Which of 12 crystals of three elements has a mean nearest-neighbour distance of 2.350 Å, within 0.030 Å, was determined by calculating the mean nearest-neighbour distance of the candidates one by one with BLYP in VASP.

The mean atomic mass of each candidate, which is already known, is listed in the following table.

```
candidate	mean atomic mass (u)
BaZrO3 (cubic perovskite)	55.3
Al4CoNi3 (R3)	42.9
V2FeMo (Heusler)	63.4
TiSiC2 (R3m)	25.0
HfSiO4 (F-43m)	45.1
Sc3AlN4 (P4/mmm)	27.2
GaAlN2 (P3m1)	31.2
ZrCuN2 (P3m1)	45.7
ZrNbFe2 (Amm2)	74.0
Ti3SnO8 (Immm)	32.5
Hf3TiN4 (Pmmm)	79.9
TiSiC2 (P-4m2)	25.0
```

Earlier results for crystals of three elements show that those with a higher mean atomic mass mostly have a larger mean nearest-neighbour distance. This trend was used to guide the choice of candidates.

Initially, ZrNbFe2 was calculated, and its mean nearest-neighbour distance was found to be 2.616 Å. The result lay above the target. Accordingly, a candidate with a lower mean atomic mass was selected, namely BaZrO3 (55.3 u), which gave 2.317 Å. A straight line through the last two results put the target at a mean atomic mass of about 57.4 u. Of the candidates left, V2FeMo came nearest, at 63.4 u, and gave 2.603 Å. The search did not yield the wanted crystal. According to the rule followed and the results collected, its mean atomic mass should lie between 55.3 u and 63.4 u. No candidate that remains untried has a mean atomic mass in this interval. The closest result was obtained for BaZrO3, for which 2.317 Å was computed.